The runs below search for the biaxial strain in the (0001) plane that gives BiTe (P-3m1) a density of 8.24 g/cm³, allowing 0.01 g/cm³ either way. They were done with PBE+D3(BJ) in VASP 6.6.1. The settings covered by the runs are 0, +0.8, +1.6 and +2.4 %. No other settings can be checked with this data.

A first run is made at 0 %. It gives 8.30 g/cm³. At this point the value is too high. The search continues on the side given by the fact that stretching a crystal usually lowers its density, which leads to +0.8 % and a result of 8.24 g/cm³. This meets the target of 8.24 g/cm³ within the tolerance. The search took two runs in total.